Which of the chlorine-doped crystals has the wanted change in volume per atom?

Among 9 chlorine-doped crystals, the one with a change in volume per atom of 0.891 % is to be found, to within 0.100 %. The candidates are calculated one at a time in VASP with r2SCAN. Earlier calculations have provided the distance to the site's neighbours of all candidates. They are collected in the following table.

| candidate | crystal structure | defect | mean distance to neighbours (Å) |
|---|---|---|---|
| Zr3TiC4 | Pm-3m | Cl-doped, cell of 32 atoms | 2.486 |
| InAgSe2 | P3m1 | Cl-doped, cell of 36 atoms | 2.768 |
| Na2Zn2O3 | P4_32_12 | Cl-doped, cell of 28 atoms | 2.380 |
| Ta2NbN3 | Amm2 | Cl-doped, cell of 30 atoms | 2.360 |
| Zr2CN | R-3m | Cl-doped, cell of 32 atoms | 2.542 |
| LiF | wurtzite | Cl-doped, cell of 36 atoms | 2.246 |
| Mn2CrO4 | C2/c | Cl-doped, cell of 28 atoms | 2.445 |
| Cd4Te3Se | Pmm2 | Cl-doped, cell of 32 atoms | 2.857 |
| HfTi3O8 | C222 | Cl-doped, cell of 36 atoms | 2.437 |

The choice of candidates can be guided by earlier results for chlorine-doped crystals. In those, the change in volume per atom was mostly smaller when the distance to the site's neighbours was larger. To begin with, the change in volume per atom of Cl-doped HfTi3O8 is calculated. It is 2.285 %. The result lies above the target. For this reason Cl-doped Zr2CN is taken next, as its distance to the site's neighbours is larger (2.542 Å). A value of 2.265 % is obtained. The value is too high. The next candidate is therefore Cl-doped InAgSe2, whose distance to the site's neighbours of 2.768 Å is larger, and 0.843 % is found for it. The target, 0.891 %, is met within the tolerance, so the search ends with this crystal after three runs.